### The longitudinal speed of sound across crystals of space group Pmmm: locating a target value

We search 10 crystals of space group Pmmm for one with a longitudinal speed of sound of 5.0 km/s within 0.2 km/s, calculating longitudinal speed of sound with PET-OMat-S in UPET for one candidate at a time. Previously calculated mean nearest-neighbour distances for all candidates are as follows.

```
candidate  mean nearest-neighbour distance (Å)
MnNiPdPt                                2.6777
ScCrH2                                  1.8128
YSc2GaN4                                2.2257
NbV3Si4                                 2.5270
YSc2AlN4                                2.1900
TaVO4                                   1.9918
Sc3AlN4                                 2.1742
FePdPt2                                 2.6675
YSc2InN4                                2.3164
Ta3VSi4                                 2.5707
```

The selection is guided by earlier results for crystals of space group Pmmm: in these, the longitudinal speed of sound mostly falls as the mean nearest-neighbour distance rises.

The first candidate, MnNiPdPt, gives a longitudinal speed of sound of 4.5 km/s. The last value lies below the target. Moving to a smaller mean nearest-neighbour distance, FePdPt2 (2.6675 Å) is calculated, and 3.5 km/s is obtained. The result for FePdPt2 moved away from the target, contrary to the rule of thumb, indicating that mean nearest-neighbour distance is not the only factor. With the result below the target, NbV3Si4 is chosen for its smaller mean nearest-neighbour distance of 2.5270 Å. It gives 6.9 km/s. A straight line through the last two results places the target at a mean nearest-neighbour distance of about 2.6055 Å. The closest remaining candidate is Ta3VSi4 (2.5707 Å), which gives 5.1 km/s. As this result lies within tolerance of the target value, this crystal is the one sought.